## Adjusting the Fermi velocity of ZrHf2Al (Pmm2) by biaxial strain in the (010) plane

For ZrHf2Al (Pmm2), the task is to locate the biaxial strain in the (010) plane that gives a Fermi velocity of 2.609 ×10⁵ m/s, with a tolerance of 0.008 ×10⁵ m/s. The runs are done with PBE in CP2K. It is worth keeping in mind that the runs are limited to a fixed set of settings, namely -1.6, -0.8, 0, +0.8 and +1.6 %.

We start at 0 % and obtain 2.627 ×10⁵ m/s. That is too high, and a single run does not show which way to move, so a second run follows at -1.6 %. It gives 2.566 ×10⁵ m/s. From a straight line through the two latest points, the target should lie near -0.47 %. The closest setting available, -0.8 %, yields 2.585 ×10⁵ m/s. At this point the target of 2.609 ×10⁵ m/s is bracketed by the neighbouring settings -0.8 % and 0 %, yet both results still miss the tolerance. The closest result belongs to 0 %, namely 2.627 ×10⁵ m/s. If we join the two results by a straight line, it crosses the target at about -0.34 %.

The table below lists every run described above, in the order in which it was made.

| strain (%) | mean Fermi velocity (×10⁵ m/s) |
|---|---|
| 0 | 2.627 |
| -1.6 | 2.566 |
| -0.8 | 2.585 |